Search for a specified defect formation energy among zirconium vacancies

The task is to identify which of 14 zirconium vacancies has a defect formation energy of 1.660 eV, within 0.300 eV. The defect formation energy is calculated for one candidate at a time with MACE-MPA-0 in MACE. Values of the outward shift of the neighbours from earlier calculations are available for all candidates and are tabulated below.

| candidate | crystal structure | defect | mean outward shift of neighbours (Å) |
|---|---|---|---|
| ZrZn3Ni2 | P6/mmm | Zr vacancy, cell of 35 atoms | 0.01 |
| Ba2ZrSnO6 | Fm-3m | Zr vacancy, cell of 39 atoms | 0.09 |
| ZrSe2 | P2_1/c | Zr vacancy, cell of 23 atoms | 0.08 |
| ZrNi2 | cubic Laves | Zr vacancy, cell of 23 atoms | -0.07 |
| Zr3CN2 | I4/mmm | Zr vacancy (next to 1 C and 5 N), cell of 29 atoms | 0.11 |
| ZrSiS | Cmme | Zr vacancy, +1.6% biaxial strain in the (110) plane, cell of 23 atoms | 0.01 |
| Zr3Ag | Cu3Au type | Zr vacancy (site 2 of 2), cell of 31 atoms | -0.06 |
| Zr2Hf3N5 | R-3m | Zr vacancy, cell of 29 atoms | 0.05 |
| ZrP2 | Pnma | Zr vacancy, cell of 23 atoms | -0.07 |
| ZrTiPt2Si4 | Pm | Zr vacancy, cell of 31 atoms | -0.15 |
| ZrHfTiN3 | P3m1 | Zr vacancy, cell of 23 atoms | 0.04 |
| Zr2CS | P6_3/mmc | Zr vacancy, cell of 31 atoms | 0.09 |
| ZrTi2N3 | P-3m1 | Zr vacancy, cell of 23 atoms | 0.03 |
| ZrHf3C4 | Cmmm | Zr vacancy, cell of 31 atoms | 0.09 |

Previous results for zirconium vacancies suggest that a larger outward shift of the neighbours is mostly accompanied by a higher defect formation energy. The next candidate is chosen on this basis.

For the Zr vacancy in Zr3CN2, the first candidate, the calculated defect formation energy is 4.205 eV. To lower the result, the next crystal has a smaller outward shift of the neighbours: the Zr vacancy in ZrHfTiN3, at 0.04 Å. Its calculation gives 2.646 eV. With the result too high, a candidate with a smaller outward shift of the neighbours is selected, namely the Zr vacancy in ZrZn3Ni2 at 0.01 Å. It yields 3.509 eV. The result for the Zr vacancy in ZrZn3Ni2 moved away from the target, contrary to the rule of thumb. This indicates that the outward shift of the neighbours is not the sole factor. The search continues. Since the result exceeds the target, the next candidate should have a smaller outward shift of the neighbours. This is the Zr vacancy in Zr3Ag (-0.06 Å), which gives 1.489 eV. This crystal meets the target of 1.660 eV within the tolerance and is the one sought.